### MoSi2 (P6_222): solving for the thickness of a film with (0001) faces that yields a given surface energy

This search looks for the thickness of a film with (0001) faces that brings the surface energy of MoSi2 (P6_222) to 2.027 J/m² within 0.004 J/m², using UPET 0.3.1 with PET-MAD-S 1.6. The settings available for a run are 4.4, 6.6, 8.8 and 11 Å, and nothing in between.

To begin, we calculate at 6.6 Å. The result is 2.017 J/m². That is too low, and one run does not tell us which way to go, so we try 4.4 Å next. It gives 2.028 J/m². Since the value is within the tolerance, the workflow stops at this point.